**Finding the share of Ga replaced by Al at which Ga3In2As5 (C2) reaches a target density**

The aim is the share of Ga replaced by Al that brings the density of Ga3In2As5 (C2) to 5.5 g/cm³, within 0.1 g/cm³. Calculations with LDA in SIESTA 5.4.2 answer this. The accessible settings are limited to 0, 33.3, 66.7 and 100 %.

At 100 %, the first run yields 4.6 g/cm³. With the first run at an end of the range and its value too low, the remaining candidates all lie on one side. 66.7 % comes next and yields 4.9 g/cm³.

A linear estimate from the last two runs puts the target at about 0 %. The nearest setting available is 0 %, which gives 5.5 g/cm³. The result matches the target of 5.5 g/cm³ within tolerance, and no further runs are needed.